Search over biaxial strain in the (100) plane for a target density in LuNbP2I2 (Pm)

Using VASP with PBE+D3(BJ), we look for the biaxial strain in the (100) plane at which the density of LuNbP2I2 (Pm) comes to 5.73 g/cm³, to within 0.02 g/cm³. Sampling is restricted to 0, +1.5, +3 and +4.5 %, with nothing in between.

At +3 %, the first run gives 5.86 g/cm³.

The value so far is too high. Since stretching a crystal usually lowers its density, the next run moves to +4.5 %, which gives 5.73 g/cm³.

This falls within the tolerance, so the search for 5.73 g/cm³ ends with two runs.